Searching among crystals that contain silicon for a target density

Goal: find which of 12 crystals that contain silicon has a density of 5.9 g/cm³, within 0.2 g/cm³. We calculate the density one candidate at a time with LDA in VASP. For guidance, the mean atomic mass of each candidate, already known:

```
candidate,mean atomic mass (u)
CaCdSi2O6 (C2/c),30
SiGe (NiAs type),50
Hf2Ni2SiGe (Pmn2_1),96
Ti3Si5C8 (P-4),24
Zr3HfSi4 (Pmma),71
Fe4SiGeO8 (F-43m),32
Si2PbN4 (I-42d),46
SnSiO4 (P321),35
Si2Ge4SnPb (Pm),84
Hf3Si3N8 (Imm2),52
Si3Ge2Sn3PbC3 (Cm),69
TaSi2C3 (I-4m2),46
```

Earlier work on crystals that contain silicon suggests a rule of thumb: where the mean atomic mass is higher, the density is mostly higher too. We follow it here.

We started with SiGe. Its density comes out at 4.8 g/cm³. That falls short. Trying a higher mean atomic mass with Si3Ge2Sn3PbC3 (69 u) gives 6.0 g/cm³. That matches 5.9 g/cm³ within the tolerance, so this is our crystal.